Which of 10 crystals that contain caesium has a minimum direct gap of 5.29 eV, within 0.20 eV? We calculate the minimum direct gap for one candidate at a time, with r2SCAN in GPAW. The crystal structures were relaxed beforehand with PBE.

The mean atomic mass is already known for every candidate. The table lists it.

```json
[
  {"candidate": "CsBiTeSe (Pmm2)", "mean atomic mass (u)": 137.1},
  {"candidate": "Cs2SnPbCl6 (P4/mmm)", "mean atomic mass (u)": 80.4},
  {"candidate": "CsTlBrCl (P4mm)", "mean atomic mass (u)": 113.2},
  {"candidate": "CsI (rock salt)", "mean atomic mass (u)": 129.9},
  {"candidate": "CsRbHf2Cu2N4 (I-42m)", "mean atomic mass (u)": 75.8},
  {"candidate": "Cs4RbF5 (C2/m)", "mean atomic mass (u)": 71.2},
  {"candidate": "Cs2NaLaCl6 (Fm-3m)", "mean atomic mass (u)": 64.0},
  {"candidate": "CsPbCl3 (cubic perovskite)", "mean atomic mass (u)": 89.3},
  {"candidate": "Cs2LiLaCl6 (Fm-3m)", "mean atomic mass (u)": 62.4},
  {"candidate": "CsGaS2 (C2/c)", "mean atomic mass (u)": 66.7}
]
```

The mean atomic mass helps us here. In earlier results for crystals that contain caesium, crystals with a higher mean atomic mass mostly had a smaller minimum direct gap.

First we calculate CsGaS2. Its minimum direct gap is 3.53 eV. Too low. We need a lower mean atomic mass, so we take Cs2LiLaCl6 (62.4 u). It gives 5.23 eV. So this is the crystal we were looking for.